Which pressure gives GeSiC2 (P3m1) a lattice parameter a of 3.11 Å, within 0.01 Å? We address this with PBEsol calculations in VASP. Calculations are available only at 0, 2, 4 and 8 GPa.

The first run, at 4 GPa, gives 3.13 Å.

The result to date is too high. The next step follows from the fact that pressure usually shortens the lattice parameters. Setting 8 GPa gives 3.11 Å. With this result inside the tolerance, the search stops.